# Finding the right biaxial strain in the (001) plane for the mean nearest-neighbour distance of NiPd3Ge4 (Pm)

You wanted to know what biaxial strain in the (001) plane brings the mean nearest-neighbour distance of NiPd3Ge4 (Pm) to 2.444 Å, give or take 0.001 Å. I ran PBEsol calculations in VASP to find out. The calculations can only be run at -1.2, 0, +1.2 and +2.4 %.

A first calculation at 0 % came out at 2.437 Å. Because stretching a crystal usually moves its atoms apart, a value that is too low tells you which side of the range to search. I therefore went to +2.4 % and got 2.450 Å. Drawing a straight line through the last two results gives about +1.3 % for the target. The closest setting I could use was +1.2 %, and there the result was 2.444 Å. That falls within the tolerance, so no further runs were needed.